To find which of 10 films with (11-20) faces has an electron affinity of 4.60 eV within 0.08 eV, I calculated the electron affinity for one candidate at a time with r2SCAN in VASP 6.6.1. The crystal structures were relaxed beforehand with PBEsol, not with the method used for these values.

Here are the band gaps of the candidates, taken from calculations done before:

```
candidate           crystal structure                    film  band gap (eV)
GeSb2Se4(11-20)                  R-3m                   7.6 Å            0.8
CsK3Tl2Br6(11-20)                   –  7 Å, Tl at the surface            3.8
Y2ScAlO6(11-20)                 P-6m2                   7.0 Å            3.7
SnPbSeS(11-20)                    R3m                   8.4 Å            1.1
Al4GaSb4P(11-20)                  R3m                   8.5 Å            1.0
AlGa4As3P2(11-20)                 R3m                   7.9 Å            1.3
Si3Ge(11-20)                     P3m1         7.7 Å, H-capped            1.9
LiInO2(11-20)                    R-3m                   4.8 Å            1.6
Al2In3Sb4As(11-20)                R3m                   6.7 Å            0.4
GaInBiAs(11-20)                   R3m                   4.4 Å            1.3
```

Looking at earlier results for films with (11-20) faces, the ones with a larger band gap mostly show a smaller electron affinity, so the band gap serves as a guide in the choice. The first candidate is LiInO2(11-20), and its electron affinity comes out at 3.69 eV. We are below the target, so I chose GeSb2Se4(11-20), which has a smaller band gap (0.8 eV). The calculation gives 4.14 eV. That is too low, so the next candidate should have a smaller band gap: Al2In3Sb4As(11-20), with 0.4 eV. It gives 4.64 eV. So this crystal is the one, found after three runs.